Tuning the effective hole mass of As2S3 (P-1) by strain along [100] under uniaxial stress

This search looks for the strain along [100] under uniaxial stress that gives As2S3 (P-1) an effective hole mass of 1.397 mₑ, within 0.010 mₑ. All runs use PBE+D3(BJ) in VASP 6.6.1. Calculations can be done for -2.25, -1.5, -0.75 and 0 % and for no other settings.

The search starts at 0 %, which gives 1.196 mₑ.

An extreme setting was used for the first run. The value it gave was too low. The search can only move one way from there. -0.75 % came next. It gave 1.231 mₑ.

The last step went the right way but not far enough. The next run is at -1.5 %. It gives 1.288 mₑ.

The value moved toward the target but did not reach it. -2.25 %, further on, gives 1.403 mₑ.

The value is within the tolerance. The target was 1.397 mₑ. Runs made: four runs.